**Setting the lattice parameter c of Al2O3 (R-3c) by variation of share of Al replaced by Ti**

For Al2O3 (R-3c), the share of Al replaced by Ti was sought at which the lattice parameter c equalled 13.7639 Å to within 0.0400 Å. The lattice parameter c was calculated with PBEsol using GPAW 26.7.0. Runs were possible only at the following settings: 0, 25, 50, 75 and 100 %.

A first calculation was carried out at 75 % and gave 13.6863 Å. The value was below the target. To establish the direction of change, a second run was made at 100 %, and it gave 13.9012 Å. The target of 13.7639 Å lay between the results for the neighbouring settings 75 % and 100 %, but neither came within the tolerance. The closer of the two was 75 %, with 13.6863 Å. A straight-line interpolation between the two results placed the target at about 84 %.